For 12 crystals of space group P3_121, the density is not yet known. The crystal that reaches 4.02 g/cm³, within 0.07 g/cm³, is located by calculating the candidates successively with MACE-MPA-0+D3(BJ) in MACE 0.3.16.

Each candidate is listed below with its mean atomic mass, a quantity already known:

| candidate | mean atomic mass (u) |
|---|---|
| AlPO4 | 20.33 |
| B2Se3 | 51.71 |
| B2O3 | 13.92 |
| TiO2 | 26.62 |
| AlAsO4 | 27.65 |
| GeO2 | 34.88 |
| ZrO2 | 41.07 |
| B2S3 | 23.56 |
| AlNO4 | 17.50 |
| SiO2 | 20.03 |
| BeF2 | 15.67 |
| GaPO4 | 27.45 |

Among crystals of space group P3_121, a higher mean atomic mass has generally gone together with a higher density in earlier results, and the search makes use of this.

B2O3 is calculated first and gives 2.46 g/cm³. This is too low, so a crystal with a higher mean atomic mass is taken next: ZrO2, whose mean atomic mass is 41.07 u. It gives 2.67 g/cm³. As the result falls short of the target, the next candidate should have a higher mean atomic mass. B2Se3, with 51.71 u, gives 4.03 g/cm³. This crystal is the one sought, and the search concludes after three runs.